Calculations with PBEsol, carried out in SIESTA 5.4.2, are used to find the biaxial strain in the (0001) plane at which ZrTi2 (P6/mmm) has a volume per atom of 19.01 Å³, to within 0.02 Å³. At settings other than 0, +0.5, +1 and +1.5 %, no runs could be done.

Starting at 0 %, one obtains 18.75 Å³.

It is known that stretching a crystal usually gives it more volume. With the current value too low, the search therefore moves to +1 %, where the result is 19.01 Å³.

With this value the tolerance is met, and the search is complete.